Using PW91 in PySCF, we search for the biaxial strain in the (0001) plane at which the minimum direct gap of Al2GaN3 (P3m1) equals 3.047 eV, give or take 0.006 eV. Before these calculations, the structures were relaxed using PBEsol, which is not the method used for the values here. Since calculations could be done at -3, -2, -1 and 0 % only, the question must be answered among these values.

We begin at -1 % and obtain 3.100 eV. Too high so far. Since one run alone does not show which way to go, a second one follows at -2 %, yielding 3.142 eV. Drawing a straight line through the last two results, we expect the target near +0.3 %. We therefore run at 0 %, the closest available setting, and obtain 3.046 eV. We have thus reached 3.047 eV within the tolerance, and the search finishes here.